**Finding the right strain along [010] under uniaxial stress for a target uniaxial stress of YZnIn (Imma)**

For YZnIn (Imma), which strain along [010] under uniaxial stress brings the uniaxial stress to 2.45 GPa, give or take 0.30 GPa? We find out by running PBE in VASP. Calculations can be done at -3, -1.5, +1.5 and +3 % and at no other settings.

We start at -1.5 % and get -1.42 GPa. So far the result is too low. We know that more stretching needs more tensile stress. That points us to +1.5 %, and this run gives 1.28 GPa. The last two runs, joined by a straight line, point to roughly +2.8 %. We take +3 %, the nearest option, which gives 2.49 GPa. This lands close enough to 2.45 GPa, and we stop.